The aim here is to find the biaxial strain in the (0001) plane that gives Mo4Se3S5 (P3m1) a volume per atom of 18.22 Å³, within 0.06 Å³. I ran the calculations with rev-vdW-DF2 in VASP. The settings are limited to -2, -1, 0, +1 and +2 %, so any run has to use one of them.

I began with a run at 0 % and got 18.80 Å³. The value so far is too high. Since stretching a crystal usually gives it more volume, I moved to -1 %, which gave 18.50 Å³. The last two runs put the target at about -1.9 % on a straight line. At -2 %, the nearest available setting, I got 18.21 Å³. Since this lies within the tolerance, no further runs were needed. The search took three runs in total.